We want to find the biaxial strain in the (0001) plane at which HfSnSe2S2 (P3m1) has a band gap of 0.56 eV, give or take 0.04 eV. To get there, we run GLLB-SC in GPAW 26.7.0. All structures had already been relaxed with PBE+D3(BJ) before these calculations. Keep in mind that the choices are -4.5, -3, -1.5 and 0 %. We can't do a run at any other setting.

At 0 %, the result is 1.34 eV. Too high on the first try, and that was at the end of the range, so there is nothing further in that direction. We go to −3 %, which comes out at 0.89 eV. If you draw a straight line through the last two points, it reaches the target near −5.2 %. So we go to −4.5 %, the closest available, and get 0.56 eV. That's within the tolerance of the target, so we can stop here.

For reference, this is the full list of runs, kept in the order we ran them.

```
strain (%)	band gap (eV)
0	1.34
-3	0.89
-4.5	0.56
```